We searched among 13 crystals that contain tin for one with a shear modulus of 34.2 GPa, within 3.0 GPa, calculating the shear modulus with MACE-MPA-0 in MACE for one candidate at a time. The following table gives, for each candidate, the volume per atom known from earlier calculations.

| candidate | volume per atom (Å³) |
|---|---|
| Co2AgSn (Pmm2) | 15.1 |
| CdSnH2O4 (Pm) | 10.6 |
| NiCuAgSn (F-43m) | 15.4 |
| Ge7Sn (P3m1) | 24.9 |
| Ge2SnC3 (P3m1) | 14.0 |
| MoSnSe4 (Imma) | 26.0 |
| Sc2GeSnO7 (Cm) | 13.8 |
| Zr2HfSnTe8 (P2/m) | 35.0 |
| Ti6AlSnC2 (Fm-3m) | 14.7 |
| BaAu2SnO4 (P-3m1) | 19.6 |
| LiCdPtSn (F-43m) | 17.9 |
| AlCoRuSn (P4mm) | 14.3 |
| Ba3Sn2O7 (I4/mmm) | 16.0 |

The choice of candidates was guided by earlier results for crystals that contain tin, in which a larger volume per atom mostly goes together with a lower shear modulus.

We began with CdSnH2O4, for which the calculation yields 51.0 GPa. The value exceeds the target, and we therefore selected Co2AgSn, whose volume per atom of 15.1 Å³ is larger. Its calculation gives 32.6 GPa. Its value matches the target of 34.2 GPa within the tolerance, so this is the crystal that was sought.